In search of the right biaxial strain in the (0001) plane: the density of states near the Fermi level of Re (hcp)

Calculations with PBEsol, performed in Quantum ESPRESSO 7.5, are used to locate the biaxial strain in the (0001) plane at which Re (hcp) has a density of states near the Fermi level of 0.92 states/eV per atom, within 0.01 states/eV per atom. Calculations are available only at the following settings: -2.4, -1.2, 0, +1.2 and +2.4 %.

Starting at 0 % gives a value of 0.78 states/eV per atom. This is too low, and a single run does not show which way to go, so a second run is made at +1.2 %. It gives 0.85 states/eV per atom. A linear estimate from the two most recent results points to roughly +2.4 %. The closest setting that can be used is +2.4 %, and it yields 0.92 states/eV per atom. This meets the target within the tolerance, and three runs were needed in all.